### A crystal with a chosen formation energy among crystals that contain niobium

The question is which of 9 crystals that contain niobium reaches a formation energy of −0.5413 eV/atom, within 0.0600 eV/atom. Each candidate is calculated in turn, with r2SCAN in the unnamed code.

The candidates and their volume per atom, as known from earlier calculations, are as follows.

| candidate | volume per atom (Å³) |
|---|---|
| ZrHfNb2N4 (Cmmm) | 11.28 |
| NbW (Cmmm) | 16.76 |
| Nb4C3N (Fmm2) | 11.39 |
| NbAl5Co4 (P4/mmm) | 12.31 |
| NbW4 (R-3m) | 16.24 |
| Ta3NbCr8 (P3m1) | 13.70 |
| Ta6Nb (R-3) | 18.06 |
| Zr3HfNb4N8 (P-6m2) | 11.25 |
| Nb4CN3 (P4/mmm) | 10.86 |

Guide for the search: in earlier results for crystals that contain niobium, the formation energy is mostly higher where the volume per atom is larger. NbW is calculated first. The formation energy is −0.0401 eV/atom. This is too high. The next choice is Ta3NbCr8, whose volume per atom is smaller, at 13.70 Å³. It gives 0.0944 eV/atom. Ta3NbCr8 moved the value away from the target, against the rule of thumb. The volume per atom alone does not decide the result. The search continues. As the result is too high, Nb4CN3 is chosen next, its volume per atom of 10.86 Å³ being smaller. It produces −1.0133 eV/atom. A straight line through the last two results puts the target at a volume per atom of about 12.07 Å³. Closest among those left is NbAl5Co4 (12.31 Å³), which gives −0.5056 eV/atom. The result is within the tolerance. This crystal is the answer. The search took four runs.